Using PBE in VASP 6.6.1, we will search for the strain along a shortest lattice vector under uniaxial stress at which the band gap of WS2 (single layer) comes to 1.579 eV, allowing a deviation of 0.020 eV. In this tutorial, the only settings we can run are 0, +1.5, +3 and +4.5 %.

As a first run, we take +1.5 %. This gives 1.720 eV.

This value is above the target, and one point alone does not show the direction to move. A second run at 0 % gives 1.816 eV.

Using a straight line through the two latest results, the estimate is about +3.7 %. The closest setting we can use is +3 %, and it yields 1.565 eV.

We are now within the tolerance, which ends the search after three runs.